The aim here is to find the biaxial strain in the (001) plane at which the band gap of CaO (rock salt) comes to 5.85 eV, within 0.01 eV. Each step is a G0W0@PBEsol calculation run in VASP. The crystal structures had been relaxed beforehand with a different method, PBE. Calculations are available only at 0, +1, +2 and +3 %, so the answer has to be one of these settings.

We begin at 0 % and obtain 5.97 eV. The first run used a setting at the end of the available range, and its result was too high. Only settings on one side therefore remain, and the next to try is +1 %, which gives 5.91 eV.

Fitting a straight line to the last two runs puts the target at about +2.0 %. We take +2 %, as close as we can get, and find 5.85 eV. The result is therefore acceptable and no further runs are needed.